The aim was to find the pressure for which Na3PS4 (P-42_1c) has a band gap of 1.94 eV, to a tolerance of 0.01 eV. Calculations were carried out with AM05 in Quantum ESPRESSO 7.5. Structural relaxation had been performed separately, using LDA, before the properties were calculated. Runs are available at 0, 1.5, 3 and 6 GPa and at no other settings.

The first calculation, at 0 GPa, gave 2.08 eV. An extreme setting was used for the first run, and its value exceeded the target. The remaining candidates therefore all lay to one side of it. Moving to 3 GPa gave 1.94 eV. The result is within the tolerance, and no further runs were needed. In total the search took two runs.